This workflow searches for the biaxial strain in the (001) plane that brings the strain normal to the plane of SrCaTi2O6 (Cmmm) to 1.51 % (tolerance 0.10 %). Each run is a PBE calculation in VASP 6.6.1. No intermediate settings are available, as runs are limited to -2, -1, +1 and +2 %.

The first run, at -1 %, gives 0.73 %.

Because a crystal that is stretched in a plane usually gets thinner across it and the current value is too low, the workflow selects -2 % as the next setting. It returns 1.51 %.

This meets the target of 1.51 % within the tolerance, which concludes the search.